A target effective electron mass among crystals that contain yttrium

The workflow calculates the effective electron mass of 10 crystals that contain yttrium, one at a time. It stops when a result lies within 0.03 mₑ of 0.27 mₑ. The calculations use AM05 in VASP. The calculations start from structures that had already been relaxed with PBEsol. Each candidate has a minimum direct gap from earlier calculations. These values are collected in the following table.

```
candidate         structure  minimum direct gap (eV)
YInO3                   R32                    2.871
LaYAl2O6              I-42m                    3.636
YTlO3                   R32                    1.413
YAlGa2P4                 Pm                    1.139
YAlO3                  R-3c                    5.105
YGaO3                   R32                    3.429
Y3Ga2InN6              P3m1                    1.030
YSc2InN4               P2/m                    0.689
LaYAl2O6                R32                    4.615
YAlO3      cubic perovskite                    3.415
```

Earlier results cover crystals that contain yttrium. They show that a larger minimum direct gap mostly comes with a larger effective electron mass. The workflow uses this to pick candidates.

Candidate one is YInO3. It yields 0.33 mₑ.

This result is too high. The next candidate therefore has a smaller minimum direct gap. It is YTlO3, with a minimum direct gap of 1.413 eV. Its result is 0.27 mₑ.

Its result matches the target of 0.27 mₑ within the tolerance. This crystal is the one sought.